This brief searches 12 crystals of two elements for a refractive index of 2.0 within 0.1. Candidates are calculated one by one with r2SCAN+D3(BJ) in the unnamed code. The table sets out the minimum direct gap of every candidate, as known from earlier calculations.

```
candidate,structure,minimum direct gap (eV)
SiO2,C222_1,6.40
GeO2,Pbcn,2.91
TiO2,I4_1/amd,2.88
MgSe,rock salt,3.59
Li2O,antifluorite,6.45
CO2,P6_222,7.24
AlN,wurtzite,4.96
WS2,R3m,1.98
SnO2,P6_222,2.70
GeSe2,I-42d,2.21
ZrO2,P4_2/mnm,4.15
AlP,zinc blende,4.01
```

Earlier results for crystals of two elements show that those with a larger minimum direct gap mostly have a lower refractive index, which guides the choice.

Candidate one is GeSe2: 2.6. Above target. Next is AlP, whose minimum direct gap is larger, at 4.01 eV. It returns 2.7. The result for AlP moved away from the target, against the rule of thumb, so the minimum direct gap is not all that counts. The search continues. As the value is above the target, SiO2 is chosen next for its larger minimum direct gap of 6.40 eV. It yields 1.5. A straight line through the last two results puts the target at a minimum direct gap of about 5.40 eV. Of those left, AlN comes nearest (4.96 eV) and gives 2.0. Close enough to 2.0, so this crystal is the one looked for.